Among 10 crystals of space group P3m1, I searched for one with a band gap within 0.09 eV of 2.56 eV, calculating the candidates one at a time with LAK in VASP 6.6.1. For the structures I relied on a prior relaxation with PBE. The mean atomic mass of each candidate is already known and is listed below.

```json
[
  {"candidate": "GaAlP2", "mean atomic mass (u)": 39.7},
  {"candidate": "Si5GeC6", "mean atomic mass (u)": 23.8},
  {"candidate": "Si5SnC6", "mean atomic mass (u)": 27.6},
  {"candidate": "Ge5Sn3", "mean atomic mass (u)": 89.9},
  {"candidate": "Al2AsP", "mean atomic mass (u)": 40.0},
  {"candidate": "Ta2Si3C5", "mean atomic mass (u)": 50.6},
  {"candidate": "TaMo7N8", "mean atomic mass (u)": 60.3},
  {"candidate": "CdGeBiN", "mean atomic mass (u)": 102.0},
  {"candidate": "GaInSbAs", "mean atomic mass (u)": 95.3},
  {"candidate": "Si3Ge", "mean atomic mass (u)": 39.2}
]
```

For crystals of space group P3m1, earlier results indicate that a higher mean atomic mass mostly goes with a smaller value of band gap, and I chose the candidates with this in mind.

1. My first calculation was for GaAlP2. The result is 2.25 eV.
2. The result lies below the target, so the next candidate was Si5SnC6, with a lower mean atomic mass of 27.6 u. Its result is 1.51 eV.
3. The rule of thumb failed for Si5SnC6, whose result moved away from the target. The mean atomic mass is not the only factor, so I went on with the search. Since the result is too low, the next candidate has a lower mean atomic mass. I chose Si5GeC6 (23.8 u), which gives 2.55 eV.

So this is the crystal that the search was meant to find, reached after three runs.